At which biaxial strain in the (0001) plane does the minimum direct gap of ZnCd5S6 (R3) reach 1.15 eV, within 0.01 eV? This is determined by calculations with PBEsol in VASP. The available settings are limited to -3, -2, -1 and 0 %.

Starting at 0 %, a value of 1.19 eV is found. The first run was made at an end of the available range and gave a value that was too high, so only settings on one side remain. -2 % was run next and gave 1.15 eV. The result lies within the tolerance of the target, so the search was ended after two runs.